### Choosing the strain along [100] under uniaxial stress for a desired volume per atom in GaCuW2O8 (P2)

The target is a volume per atom of 11.221 Å³ for GaCuW2O8 (P2), with a tolerance of 0.009 Å³, and the setting to be varied is the strain along [100] under uniaxial stress. The calculations are done with PET-OMat-S in UPET. Runs can be carried out only at -3, -2, -1 and 0 %, so the answer has to be found among these settings.

As a starting point, a run at 0 % yields 11.248 Å³. So far the value is too high. Since stretching a crystal usually gives it more volume, the next setting should lie on the side that corrects this, and -1 % was chosen. It gave 11.201 Å³. The closest result is that of -1 %, with 11.201 Å³. It belongs to one of the two neighbouring settings -1 % and 0 %, whose results enclose the target of 11.221 Å³ without either falling within the tolerance. A straight line between them reaches the target at about -0.6 %.